Among 12 crystals of space group Fm-3m, we look for one with a band gap of 2.40 eV, within 0.10 eV. Each candidate is calculated in turn with HSE06 in VASP 6.6.1. The geometries come from an earlier relaxation with PBEsol.

The table below gives the known mean atomic mass of every candidate.

```
candidate   mean atomic mass (u)
Cs2VPbI6                   128.5
Rb2MnF6                     37.8
Cs2TiCl6                    58.5
Cs2PbCl6                    76.2
K2MnF6                      27.5
Na2MnF6                     23.9
Cs2SnBr6                    96.0
Rb2TlSbCl6                  71.0
Cs2InAgF6                   60.2
Cs2InBiF6                   70.4
Cs2KCrF6                    47.1
Ba2HfTiO6                   59.7
```

Previous work on crystals of space group Fm-3m shows that their mean atomic masses and band gaps mostly move in opposite directions, which guides the selection.

The first candidate is Cs2TiCl6, with a band gap of 3.58 eV. The result is above the target. We turn to Cs2PbCl6, whose mean atomic mass is higher at 76.2 u, and obtain 2.55 eV. This is too high, so a crystal with a higher mean atomic mass is next: Cs2SnBr6, with 96.0 u. It gives 2.37 eV. This crystal is therefore the one sought, and the search ends after three runs.